Target: an in-plane stress of 2.451 GPa ± 0.500 GPa for YCrO4 (I4_1/a), by adjusting the biaxial strain in the (001) plane. Calculations: PBE, VASP. Runs are only possible at the settings -2, -1, +1 and +2 %.

At -1 %, the calculation gives -2.761 GPa.

More stretching needs more tensile stress. With the value so far too low, the search continues at +1 %, which yields 2.510 GPa.

This is within the tolerance, so the search ends.

Between the runs, exactly 2.451 GPa corresponds to about +0.98 %.